Our goal is a crystal with a minimum direct gap of 1.126 eV, within 0.090 eV, among 9 crystals that contain carbon. With revPBE in FLEUR MaX-R8.1, we calculate one candidate at a time until we find one. Before these calculations, all structures were relaxed with a different method, PBE. The mean atomic mass of every candidate is known in advance and is given in the following table.

```
candidate,structure,mean atomic mass (u)
TaGaC2,P6_3mc,68.7
SiC,P6_3mc,20.0
VGaC2,P6_3mc,36.2
HfSiC2,R3m,57.6
TiSiC2,P6_3mc,25.0
SiC,P3m1,20.0
SiC,zinc blende,20.0
NbGaC2,P6_3mc,46.7
TiSiC2,P3m1,25.0
```

Among crystals that contain carbon, earlier results show that the minimum direct gap is mostly smaller when the mean atomic mass is higher, which gives us a sensible order in which to test the candidates. The first candidate is VGaC2, and the calculation gives 0.784 eV. The result lies below the target. Following the rule of thumb, we pick a crystal whose mean atomic mass is lower, namely TiSiC2 (P6_3mc) (25.0 u), and obtain 1.036 eV. That makes this crystal the one sought, and no further candidates need to be checked.